Calculations with PBE+D3(BJ) in VASP 6.6.1 are used to determine the share of Cl replaced by Br at which YTaCl8 (P2) has a mean nearest-neighbour distance of 2.39 Å, to within 0.01 Å. Calculations are available only at the following settings: 0, 37.5, 50, 87.5 and 100 %.

The first run, at 87.5 %, gives 2.54 Å. This is too high, and a single run does not show which way to go, so a second run is made at 37.5 %. It gives 2.45 Å. From a linear estimate based on the last two runs, the target should lie near 4 %. A run at the nearest available setting, 0 %, gives 2.39 Å. The value falls within the tolerance, and the search stops here, having used three runs.

Taken together, the runs described above are shown in the table that follows, in the order they were completed.

| share replaced (%) | mean nearest-neighbour distance (Å) |
|---|---|
| 87.5 | 2.54 |
| 37.5 | 2.45 |
| 0 | 2.39 |